At what biaxial strain in the (001) plane does the in-plane stress of Sb4As3I3 (C2/m) reach -0.5 GPa, within 0.1 GPa? Calculations with LDA in CP2K 2026.2 answer the question. Runs were possible at a fixed set of values, namely -2, -1, +1 and +2 %.

A first run at +1 % returns 0.6 GPa. A known effect guides the next step: more stretching needs more tensile stress. The value so far is too high. So the search moves to -1 %. That run gives -0.5 GPa. That counts as a match for -0.5 GPa. The search stops after two runs.